## Adjustment of biaxial strain in the (001) plane to reach a prescribed density for YTaO4 (P2_1)

For YTaO4 (P2_1), the biaxial strain in the (001) plane giving a density of 7.57 g/cm³ within 0.01 g/cm³ is located with PET-OMat-S+D3(BJ) calculations in UPET 0.3.1. Results can be obtained at 0, +0.8, +1.6 and +2.4 % and at no intermediate or additional settings.

Starting at 0 %, the result is 7.78 g/cm³. It is known that stretching a crystal usually lowers its density. With the current value too high, +0.8 % was therefore chosen next, and 7.71 g/cm³ was obtained. A straight line through the last two runs reaches the target at about +2.40 %. The nearest available setting is +2.4 %, which gives 7.57 g/cm³. This result lies within the tolerance of the target value, so no further runs were made.

Listed below are all of the runs mentioned, in the order in which they were performed.

| strain (%) | density (g/cm³) |
|---|---|
| 0 | 7.78 |
| 0.8 | 7.71 |
| 2.4 | 7.57 |